Finding the strain along [1-100] under uniaxial stress that gives ZrHf2S6 (P-3m1) a chosen density

The question is which strain along [1-100] under uniaxial stress gives ZrHf2S6 (P-3m1) a density of 5.39 g/cm³, with a tolerance of 0.01 g/cm³. Runs with PBE+D3(BJ) in the unnamed plane-wave code settle it. We can run the calculation only at -0.75, 0, +0.75 and +1.5 %.

We start the search at +0.75 %, which gives 5.42 g/cm³.

The value so far is too high. Since stretching a crystal usually lowers its density, the next run moves to +1.5 %, which gives 5.39 g/cm³. This meets the target 5.39 g/cm³ within the tolerance and ends the search after two runs.